The question was at which biaxial strain in the (001) plane the volume per atom of Nb2W3 (Fmmm) would come to 16.096 Å³, with a tolerance of 0.050 Å³. Calculations with AM05 in SIESTA 5.4.2 were used to answer it. Calculations were possible only at -3, -1.5, 0, +1.5 and +3 %, so the search was restricted to these settings.

The first run, at +1.5 %, gave 16.554 Å³. The value at that point was too high. Since stretching a crystal usually gives it more volume, the next run used 0 %, which gave 16.312 Å³. A straight line through the last two runs reached the target at about -1.3 %. The nearest available setting was -1.5 %, which gave 16.062 Å³. The search ended at -1.5 %, where the result of 16.062 Å³ met the target. It had taken three runs.